### Looking among crystals of four elements for one with a given minimum direct gap

Out of 10 crystals of four elements, which one has a minimum direct gap of 2.51 eV within 0.10 eV? Candidates are calculated one at a time with G0W0@PBE in VASP to answer this. The geometries used here come from an earlier relaxation with r2SCAN.

The table below gives the mean atomic mass of each candidate, which is already available.

| candidate | mean atomic mass (u) |
|---|---|
| ZnCdSi2O6 (R3) | 33 |
| Li2AsPS6 (Cm) | 31 |
| Hf2GeSnO8 (Cm) | 56 |
| YSc2InN4 (Pmmm) | 44 |
| CaTiPb2O6 (P4mm) | 60 |
| BaCdPF (P4/nmm) | 75 |
| AlGa2SbAs2 (Imm2) | 73 |
| SrZrAl2O6 (P4/mmm) | 33 |
| KLaTi2O6 (Fm-3m) | 37 |
| ScAl2InN4 (P4mm) | 34 |

For crystals of four elements, earlier results show that the minimum direct gap is mostly smaller where the mean atomic mass is higher, so the search follows that trend. First up is Hf2GeSnO8, with a result of 4.67 eV. The result is too high, so a crystal whose mean atomic mass is higher comes next. That is AlGa2SbAs2 (73 u), which gives 1.20 eV. Being too low, this calls for a candidate with a mean atomic mass that is lower. CaTiPb2O6, at 60 u, gives 2.47 eV. This is the crystal we were looking for, so the search stops here.